Progress on finding the biaxial strain in the (10-10) plane that gives GaAs (wurtzite) the wanted volume per atom

The question for this part of the work was at what biaxial strain in the (10-10) plane the volume per atom of GaAs (wurtzite) comes to 23.662 Å³, within 0.070 Å³. We answered it with PBE calculations in GPAW 26.7.0. The calculations could only be carried out at -2, -1, 0, +1 and +2 %, so the answer has to be read from these settings.

Our starting point was 0 %, where the calculation gave 23.981 Å³.
The value obtained so far was too high, and since stretching a crystal usually gives it more volume, the search moved to -1 %, which gave 23.636 Å³.
This lies within the tolerance, so the search ended here after two runs.
By interpolation between the runs, exactly 23.662 Å³ corresponds to a setting of about -0.92 %.